This search looks for the share of Al replaced by Ga that brings the density of AlCuO2 (P6_3/mmc) to 5.71 g/cm³ within 0.06 g/cm³, using VASP with r2SCAN. You can choose from 0, 25, 50, 75 and 100 %. Other settings cannot be run.

The first run, at 25 %, gives 5.44 g/cm³. That is too low, and one run does not tell us which way to go, so we try 75 % next. It gives 5.99 g/cm³.

From the last two runs, a linear estimate lands at about 50 %. The closest setting we have is 50 %. There the value is 5.72 g/cm³. The result falls within the tolerance, which completes the search.

All runs are summarised in the following table, kept in the order in which they ran.

| share replaced (%) | density (g/cm³) |
|---|---|
| 25 | 5.44 |
| 75 | 5.99 |
| 50 | 5.72 |